Sought: the biaxial strain in the (111) plane that gives CeO2 (fluorite) a density of 7.145 g/cm³, within 0.005 g/cm³. All runs were made with PBEsol in GPAW. No settings other than 0, +0.5, +1 and +1.5 % were considered in the calculations.

The value obtained in the first run, at 0 %, is 7.241 g/cm³. The next run used +1 %, which gave 7.178 g/cm³. This setting was chosen on the side indicated by physics, since stretching a crystal usually lowers its density and the preceding value was too high. The last two runs, joined by a straight line, place the target at about +1.52 %. At +1.5 %, the nearest setting available, 7.145 g/cm³ is obtained. The target 7.145 g/cm³ is thereby reached within the tolerance, and no further runs were made.